Using RPBE in SIESTA, runs at several settings of biaxial strain in the (0001) plane are made until the density of RbPb2PBr2 (P-6m2) lies within 0.020 g/cm³ of 5.450 g/cm³. The setting must be one of -2, -1, 0, +1 and +2 %, as no other runs are possible.

The first run, at 0 %, gives 5.378 g/cm³. Next step: -1 %, chosen because the value is too low and stretching a crystal usually lowers its density. This run gives 5.454 g/cm³. With 5.454 g/cm³ at -1 %, the target of 5.450 g/cm³ is met after two runs.